How to screen sheets that contain lead for a target ionisation energy

In this example, the question is which of 15 sheets that contain lead has an ionisation energy of 7.3 eV, within 0.1 eV. We calculate the ionisation energy for one candidate at a time, using PBE in GPAW.

Here is the band gap of every candidate, taken from earlier calculations:

| candidate | band gap (eV) |
|---|---|
| PbSnS2 | 1.191 |
| PbBrCl | 2.861 |
| PbSb2Te4 | 0.775 |
| SnPbI2Br2 | 2.033 |
| AgPb4ClO4 | 2.865 |
| SnPbCl4 | 2.478 |
| Pb3BrCl5 | 2.980 |
| PbCl2 | 3.038 |
| Pb4SO3 | 1.525 |
| PbF2 | 3.400 |
| PbTe | 1.224 |
| PbIF | 2.305 |
| SnPbI4 | 2.113 |
| PbBi2Te4 | 1.003 |
| CdSn2PbCl8 | 2.763 |

Here a trend helps: among sheets that contain lead, a larger band gap mostly goes with a higher ionisation energy, according to earlier results. This guides which candidate to try next.

To start, we calculate PbSnS2 and obtain 4.4 eV.

That falls short, so the next candidate is PbCl2, with a larger band gap of 3.038 eV. Its result is 7.3 eV.

This is the crystal we were looking for, so the search is finished.